Which of 9 crystals of four elements has a volume per atom of 13.2 Å³, within 0.5 Å³? Volume per atom is calculated one candidate at a time with PBE in CP2K. Candidates and their known mean atomic mass:

\begin{tabular}{lrr}
\hline
candidate & structure & mean atomic mass (u) \\
\hline
Ti2NbWO8 & Immm & 41.7 \\
Na2Li2SO & R-3m & 18.0 \\
SrLi2Nb2O7 & I4/mmm & 33.3 \\
AuSbSeS & Amm2 & 107.4 \\
ZrHf2TiO8 & I-4 & 52.0 \\
CsYSn2O6 & I-42m & 55.5 \\
Al2In2Sb3P & Pmm2 & 85.0 \\
Hf2TiVO8 & Cm & 48.6 \\
GaInB2N4 & P-42m & 32.8 \\
\hline
\end{tabular}

The choice is guided by earlier results for crystals of four elements: where the mean atomic mass is higher, the volume per atom is mostly larger.

SrLi2Nb2O7 first: 12.3 Å³. The value lies below the target, and a candidate with a higher mean atomic mass is taken: Hf2TiVO8 (48.6 u), which gives 13.3 Å³. This crystal lies within tolerance of the target, and the search is complete.